The pressure at which CaLiAlAg (F-43m) reaches a target volume per atom

Which pressure yields a volume per atom of 17.5 Å³ (within 0.1 Å³) for CaLiAlAg (F-43m)? We answer with PBE calculations in SIESTA 5.4.2. The set of possible settings consists of 0, 2.5, 5, 7.5 and 10 GPa and nothing in between.

A first run at 0 GPa returns 20.2 Å³.

The current result is too high. We use the fact that pressure lowers the volume per atom and choose 5 GPa as the next setting. This run gives 18.4 Å³.

The linear estimate from the last two runs points to about 7.5 GPa. We run at 7.5 GPa, the closest available setting, and obtain 17.7 Å³.

The value approaches the target without reaching it, so we run at 10 GPa. The result is 17.2 Å³.

Neither 7.5 GPa nor 10 GPa gives a result within the tolerance, although the target 17.5 Å³ lies between them and no setting exists in between. The best available choice is 7.5 GPa, with 17.7 Å³. A linear estimate puts the target near 8.5 GPa.